Candidates for a target minimum optical phonon frequency among crystals of space group C222

Question: which of 8 crystals of space group C222 has a minimum optical phonon frequency of 38.55 cm⁻¹, within 3.00 cm⁻¹? The minimum optical phonon frequency is calculated with PBE in the unnamed code, one candidate at a time.

Earlier calculations give the following values of the bulk modulus for the candidates.

| candidate | bulk modulus (GPa) |
|---|---|
| NiAuSn8 | 54 |
| In6AsP5 | 58 |
| CoAuSn8 | 55 |
| Zr3HfO8 | 174 |
| ZrHfSi2O8 | 190 |
| Zr3GeO8 | 169 |
| ZnNiSn8 | 50 |
| Zr3TiO8 | 174 |

Among crystals of space group C222, a higher bulk modulus mostly goes with a higher minimum optical phonon frequency, according to earlier results. The choice of the next candidate follows this trend.

First, ZnNiSn8 is calculated, giving 29.95 cm⁻¹. Too low. Moving to a higher bulk modulus, In6AsP5 (58 GPa) is calculated next and gives 57.46 cm⁻¹. The value is above the target. The next candidate, NiAuSn8, has a lower bulk modulus (54 GPa) and gives 39.09 cm⁻¹. With a deviation from 38.55 cm⁻¹ inside the tolerance, this crystal is the one sought.